## Exercise: screening films with (11-20) faces by surface energy

Calculations with PBEsol in the unnamed code, one candidate at a time, are used to find which of 13 films with (11-20) faces has a surface energy of 0.485 J/m², within 0.090 J/m².

From earlier calculations we already know the mean nearest-neighbour distance of every candidate. These values are collected in the following table.

```
candidate,crystal structure,film,mean nearest-neighbour distance (Å)
HgCdTe2(11-20),P3m1,9.2 Å,2.76
Zn4CdS5(11-20),R3m,5.8 Å,2.29
Pb3TeSeS(11-20),P3m1,8.7 Å,2.82
TiSe(11-20),NiAs type,8.4 Å,2.49
AlInAs2(11-20),R3m,10.4 Å,2.49
ScInSe2(11-20),R3m,7.6 Å,2.62
ZnCdSe2(11-20),P3m1,8.2 Å,2.45
Na3I2Br(11-20),P-6m2,4.3 Å,2.92
WSi2(11-20),P6_222,3.1 Å,2.40
MgHgTe2(11-20),R3m,6.9 Å,2.76
W2SiGe(11-20),P-6m2,9.4 Å,2.50
MgZnCuO3(11-20),P3m1,9.6 Å,1.90
Li4CuAuSb2(11-20),R3m,6.8 Å,2.60
```

Earlier calculations on films with (11-20) faces show that the surface energy mostly decreases as the mean nearest-neighbour distance increases. This rule, which we apply only to films with (11-20) faces, guides the choice. Starting with MgHgTe2(11-20), we find a surface energy of 0.287 J/m². The value falls short, which points to a crystal with a smaller mean nearest-neighbour distance. For Li4CuAuSb2(11-20) (mean nearest-neighbour distance 2.60 Å) the calculation yields 0.580 J/m². The linear estimate from the last two results is a mean nearest-neighbour distance of about 2.65 Å. We take ScInSe2(11-20), whose mean nearest-neighbour distance of 2.62 Å is nearest, and obtain 0.533 J/m². This is the crystal we were looking for, so the search ends after three runs.